# Searching crystals that contain gadolinium for a target mean nearest-neighbour distance

The task: find one of 10 crystals that contain gadolinium whose mean nearest-neighbour distance is 2.327 Å, within 0.040 Å. We calculate candidates one by one with PBE in the unnamed plane-wave code.

Each candidate comes with a known mean atomic mass, listed below.

<table>
<tr><th>candidate</th><th>mean atomic mass (u)</th></tr>
<tr><td>GdGa3O6 (R3)</td><td>46</td></tr>
<tr><td>LaGd3O6 (Pm)</td><td>71</td></tr>
<tr><td>KGdIr2S6 (P4/mmm)</td><td>77</td></tr>
<tr><td>NaGdInHg (P4/nmm)</td><td>124</td></tr>
<tr><td>GdCdHgPt (F-43m)</td><td>166</td></tr>
<tr><td>GdSc4In3O12 (P3m1)</td><td>44</td></tr>
<tr><td>Gd2O3 (P-3m1)</td><td>72</td></tr>
<tr><td>GdAl7Au3 (R-3c)</td><td>85</td></tr>
<tr><td>GdGa3O6 (C2/m)</td><td>46</td></tr>
<tr><td>GdPd2P2 (I4/mmm)</td><td>86</td></tr>
</table>

Earlier results for crystals that contain gadolinium show that those with a higher mean atomic mass mostly have a larger mean nearest-neighbour distance. We use this to guide the choice.

First we calculate NaGdInHg. We get 3.217 Å.

Too high. GdSc4In3O12 has a lower mean atomic mass, 44 u. Its result is 2.164 Å.

This is too low. So we pick a crystal with a higher mean atomic mass: LaGd3O6, with 71 u. It gives 2.320 Å.

This is the crystal we are looking for, so the search ends.